### Screening crystals of space group P3m1 that contain tellurium for a given density

We searched 10 crystals of space group P3m1 that contain tellurium for one with a density of 4.5 g/cm³, to within 0.1 g/cm³. Candidates were calculated one after the other with PBE in VASP 6.6.1. The mean atomic mass of every candidate is known in advance and is listed below.

```json
[
  {"candidate": "Mg2Zn2TeS3", "mean atomic mass (u)": 50.4},
  {"candidate": "Cd5HgTe6", "mean atomic mass (u)": 127.4},
  {"candidate": "CdHg2Te2S", "mean atomic mass (u)": 133.5},
  {"candidate": "Cd6Te2SeS3", "mean atomic mass (u)": 92.1},
  {"candidate": "Mn5HgTe6", "mean atomic mass (u)": 103.4},
  {"candidate": "CaZnCdTe3", "mean atomic mass (u)": 100.1},
  {"candidate": "InAgTeO", "mean atomic mass (u)": 91.6},
  {"candidate": "Zn2Cd4TeS5", "mean atomic mass (u)": 72.4},
  {"candidate": "Zn5CdTeS5", "mean atomic mass (u)": 60.6},
  {"candidate": "Mg6Te5Se", "mean atomic mass (u)": 71.9}
]
```

Among crystals of space group P3m1 that contain tellurium, a higher mean atomic mass mostly goes with a higher density, according to earlier results. This guides which candidate to try next. We started with Cd6Te2SeS3, which gives 5.1 g/cm³. This is above the target, so we turned to Zn2Cd4TeS5, whose mean atomic mass of 72.4 u is lower. Its result is 4.7 g/cm³. A straight line through the last two results puts the target at a mean atomic mass of about 62.5 u. Of the candidates left, Zn5CdTeS5 comes nearest (60.6 u), and it gives 4.5 g/cm³. That matches the target of 4.5 g/cm³, so this is the crystal sought, found after three runs.